Candidates for a target net spin moment per atom among films that contain iron

Sought: a crystal, out of 11 films that contain iron, whose net spin moment per atom is within 0.080 μB of 2.107 μB. Method: PBE. Program: GPAW. One candidate per run. Lattice parameters and atomic positions come from an earlier relaxation with PBEsol.

Table: density of states near the Fermi level of the candidates, from earlier calculations.

```
candidate       crystal structure                     film  DOS within 0.2 eV of the Fermi level (states/eV per atom)
Fe3Ni5Pt2(101)                  –  10 Å, Pt at the surface                                                        0.8
Fe3Pt(111)                      –  11 Å, Fe at the surface                                                        1.2
AlFeCo2(110)              Heusler                    4.0 Å                                                        1.0
LaFe2BiP(101)                   –   7 Å, Bi at the surface                                                        0.6
FeRh(110)                       –   8 Å, Fe at the surface                                                        0.8
Fe3B10P2(010)                   –    8 Å, P at the surface                                                        0.4
FeNiPt2(110)                    –   8 Å, Ni at the surface                                                        0.8
Fe3Co5Mo2(110)                  –  10 Å, Mo at the surface                                                        1.2
FeCo2Pt(110)                 Pmmm                    4.2 Å                                                        1.0
FeCo4(001)                   C2/m                    5.3 Å                                                        1.2
Ga2Fe3B10(010)                  –   8 Å, Ga at the surface                                                        0.2
```

The selection uses a trend seen in earlier results for films that contain iron: a higher density of states near the Fermi level mostly comes with a larger net spin moment per atom.

LaFe2BiP(101) is taken first. Result: 0.689 μB. This is too low, so a crystal with a higher density of states near the Fermi level is next: Fe3Pt(111), with a density of states near the Fermi level of 1.2 states/eV per atom. It gives 2.123 μB. With a deviation from 2.107 μB inside the tolerance, this crystal is the one sought.